Using MACE-MPA-0 in MACE, we work through 12 crystals of three elements, one at a time, in search of a longitudinal speed of sound of 5.15 km/s within 0.10 km/s.

For each candidate, the volume per atom is already known from earlier calculations:

```
candidate          volume per atom (Å³)
TiTaMo2 (Cmm2)                    16.58
HfNb3O8 (R-3m)                    10.76
CuPdSn (I4/mmm)                   17.20
MgZn5O6 (P3m1)                    12.37
Hf3Ti2C5 (Immm)                   11.73
IrWO4 (P2_1/c)                    11.63
Ca4SbAs (I4mm)                    29.92
Li3LaMn2 (P6/mmm)                 18.90
AlGa4As5 (Imm2)                   23.58
NbMoAs4 (P2/c)                    17.55
Co3NiTe4 (P2/m)                   18.00
Nb4WSi (P4/mcc)                   17.44
```

Earlier results for crystals of three elements show that those with a larger volume per atom mostly have a lower longitudinal speed of sound. This guides the choice of candidates. For the first candidate, AlGa4As5, the calculation yields 4.86 km/s. The result is too low. A smaller volume per atom points to Co3NiTe4, with 18.00 Å³, and the calculation gives 4.16 km/s. The rule of thumb fails for Co3NiTe4, whose result moves away from the target. Other factors besides the volume per atom play a part. Since the result is too low, the next candidate has a smaller volume per atom. We choose MgZn5O6 (12.37 Å³) and obtain 6.07 km/s. Drawing a straight line through the two latest results, we expect the target at a volume per atom of about 15.08 Å³. We take TiTaMo2, at 16.58 Å³ the closest left, and obtain 5.25 km/s. The value lies within the tolerance, so this is the crystal in question and no further candidates need checking.